## Search among crystals of space group P3m1 for a target minimum direct gap

Which of 14 crystals of space group P3m1 has a minimum direct gap of 2.45 eV, within 0.09 eV? The minimum direct gap is calculated with PBEsol in the unnamed code, one candidate at a time. For the candidates, earlier calculations provide the mean nearest-neighbour distance listed here.

```
candidate,mean nearest-neighbour distance (Å)
Cd3HgS4,2.5253
HfZnN2,2.0183
Cd5HgTe6,2.8108
Si3SnC4,1.9078
Al5GaP6,2.3656
Zn5CdTe5Se,2.6003
Ti2Si3C5,1.9190
Mg2CdHgTe4,2.7988
SiSn2CO8,1.5575
Cd2TeSe,2.6795
MgZnHgTe3,2.7089
Al2GaP3,2.3630
TiSi3O8,1.6281
Y3Sc2InN6,2.3264
```

The choice is guided by earlier results for crystals of space group P3m1: those with a larger mean nearest-neighbour distance mostly have a smaller minimum direct gap. The first candidate is Mg2CdHgTe4, with a minimum direct gap of 0.57 eV. Too low. Next comes HfZnN2, whose mean nearest-neighbour distance is smaller at 2.0183 Å, and it gives 2.47 eV. This matches the target of 2.45 eV within the tolerance, and after two runs the crystal sought has been found.